We have 9 crystals of space group P3m1 and want one whose minimum optical phonon frequency is 83.8 cm⁻¹, give or take 3.0 cm⁻¹. The minimum optical phonon frequency is calculated with GPAW at the PBEsol level, one crystal at a time. The table below lists the volume per atom of each candidate, taken from earlier calculations.

```
candidate  volume per atom (Å³)
Al4Sb2AsP                  25.2
Al6AsP5                    20.9
Al2CuPt                    14.5
WMoC                       12.3
CdHgS2                     25.1
SrAlSnH                    21.5
BeHgS2                     19.3
LiGaTe2                    26.3
SrHfS3                     22.8
```

Among crystals of space group P3m1, a larger volume per atom has mostly gone with a lower minimum optical phonon frequency in earlier results, and this helps us decide what to try next. We begin with SrAlSnH, which gives a minimum optical phonon frequency of 110.6 cm⁻¹. We are above the target, so we go to CdHgS2, whose volume per atom is larger at 25.1 Å³. This gives 31.7 cm⁻¹. The last two results define a straight line that reaches the target at a volume per atom of about 22.7 Å³. SrHfS3, with 22.8 Å³, is the closest of the remaining crystals, and it gives 85.5 cm⁻¹. This lies within the tolerance, so we have found our crystal after three runs.